### The thickness of a film with (11-20) faces at which CdZnS2 (R3m) reaches a target mean nearest-neighbour distance

The question here is which thickness of a film with (11-20) faces sets the mean nearest-neighbour distance of CdZnS2 (R3m) to 2.3599 Å, within 0.0020 Å, and we answer it with PET-OMAD-S calculations in UPET. Calculations are possible at 3.9, 5.9, 7.9 and 9.8 Å and at no intermediate or further settings.

At 5.9 Å, the first run yields 2.3436 Å. Since the result is too low and one run does not fix the direction, a second run follows at 7.9 Å. It gives 2.3457 Å. We move further in the same direction, to 9.8 Å, since the last step falls short. This yields 2.3586 Å. This is close enough to the target of 2.3599 Å, which ends the search after three runs.